The aim here is to identify, among 14 crystals of three elements, a crystal whose effective hole mass equals 3.1 mₑ within 0.1 mₑ. Candidates are calculated one after another with PBEsol in VASP 6.6.1.

For each candidate, the band gap has been determined in earlier calculations. These values are collected below.

| candidate | structure | band gap (eV) |
|---|---|---|
| FePI | Pmn2_1 | 0.3 |
| NbFeSb | half-Heusler | 0.5 |
| GaB2P3 | I-4m2 | 0.4 |
| Zn3CdS4 | P-43m | 1.7 |
| Li3AgCl4 | R-3m | 3.2 |
| CaCu2O2 | I4_1/amd | 1.4 |
| Be3CdF8 | C2/m | 5.2 |
| Hf2GeN4 | R3m | 0.4 |
| TaNbSe5 | Pmm2 | 0.3 |
| NaAg3S2 | Ibam | 1.5 |
| Sc7GaN8 | Pmm2 | 2.3 |
| Ga4AsP3 | R3m | 1.2 |
| YAlO3 | R-3 | 4.7 |
| Li3BrO | Pm-3m | 4.3 |

The choice is guided by a trend in earlier results for crystals of three elements: those with a larger band gap mostly show a larger effective hole mass.

The search begins with YAlO3, whose effective hole mass is calculated to be 1.6 mₑ. Since the value falls short of the target, the next candidate should have a larger band gap. The choice falls on Be3CdF8 (5.2 eV), which gives 3.0 mₑ. Accordingly, this is the crystal that was looked for, and no further candidates need be examined.